**Matching a target density within a set of crystals of space group C2/m that contain carbon**

Among 12 crystals of space group C2/m that contain carbon, we look for a density of 5.411 g/cm³. A deviation of up to 0.300 g/cm³ is accepted. Candidates are calculated one by one with r2SCAN, using VASP.

The mean atomic mass is already known for each candidate. The table lists it.

| candidate | mean atomic mass (u) |
|---|---|
| SiC | 20.0 |
| Zr4CN3 | 52.4 |
| Ti2VCrC4 | 30.8 |
| HfV3C4 | 47.4 |
| TaNb5C2N4 | 60.5 |
| Hf5NbC6 | 88.1 |
| Hf8C3N3 | 107.6 |
| Zr3MoC4 | 52.2 |
| Ta2NbW2C5 | 88.3 |
| Hf4Ta2NbC7 | 89.5 |
| Ti5CN4 | 30.7 |
| HfTi3C4 | 46.3 |

Earlier results for crystals of space group C2/m that contain carbon give a useful rule. A higher mean atomic mass mostly comes with a higher density. So the mean atomic mass guides the choice.

1. We calculate HfV3C4 first. It gives 8.018 g/cm³.
2. Too high. We move to a lower mean atomic mass and pick Ti5CN4, whose mean atomic mass is 30.7 u. This gives 5.290 g/cm³.

So the search ends with this crystal, close enough to 5.411 g/cm³.